Finding the thickness of a film with (100) faces at which Al2Ru (Fddd) reaches a target mean nearest-neighbour distance

The goal is a mean nearest-neighbour distance of 2.5013 Å for Al2Ru (Fddd), within 0.0060 Å, by adjusting the thickness of a film with (100) faces. The runs below were done with SevenNet-l3i5 in SevenNet 0.13.0. Only the following settings can be run: 3.5, 5.9, 8.2 and 10.6 Å.

The first run, at 8.2 Å, gives 2.4881 Å. The value is below the target. With only one point the direction is unknown, so I tried 5.9 Å next, which gives 2.4589 Å. Since the value moved away from the target, the next run is at 10.6 Å, in the opposite direction. It gives 2.5043 Å. This result is close enough to 2.5013 Å, and the search ends after three runs.